At which strain along [100] under uniaxial stress does the band gap of Ge2SiN4 (I-42d) reach 2.46 eV, within 0.01 eV? Calculations with PBE in GPAW answer this. Only the settings -3, -1.5, 0, +1.5 and +3 % are available for calculation.

The search opens at 0 % with a result of 2.40 eV. The value falls short, but a single point gives no direction. A second run at +3 % yields 2.23 eV.

A linear estimate from the last two results points to about -1.1 %. We run the closest setting, -1.5 %, and get 2.46 eV. That is within the tolerance, so the search stops here.